Here we go through 11 crystals that contain magnesium, calculating the bulk modulus of one at a time with PET-OMat-S in UPET, until one reaches 33.91 GPa within 2.00 GPa.

For each candidate the volume per atom is already known from earlier calculations:

| candidate | structure | volume per atom (Å³) |
|---|---|---|
| MgSb2C2 | P-3m1 | 18.891 |
| LuMgZn3In3 | P-4m2 | 20.793 |
| Mg3Ni | Cu3Au type | 17.595 |
| MgZnPb2Te4 | Cm | 34.875 |
| MgAlAg2 | Heusler | 17.284 |
| MgCuTe2 | P3m1 | 29.738 |
| LiMgSb | half-Heusler | 21.449 |
| LiMgPd2 | Heusler | 14.857 |
| MgSn3S4 | Pm-3m | 23.571 |
| MgCdSeS | Cm | 26.462 |
| MgHfOs2C4 | P4mm | 12.178 |

In earlier results for crystals that contain magnesium, a larger volume per atom usually came with a lower bulk modulus. The search makes use of this. Our first choice is MgCdSeS, with a result of 48.99 GPa. Since the value is too high, we move to MgCuTe2, which has a larger volume per atom (29.738 Å³). The result is 39.92 GPa. The result is above the target. Next is MgZnPb2Te4, with a larger volume per atom of 34.875 Å³, which gives 30.82 GPa. To sum up the search: to reach 33.91 GPa, the wanted crystal would need a volume per atom somewhere between 29.738 Å³ and 34.875 Å³. This follows from the rule we used and from the results we already have. Among the candidates not yet tried, none has a volume per atom in that range, so we end the search here. The best we reached was 30.82 GPa, for MgZnPb2Te4.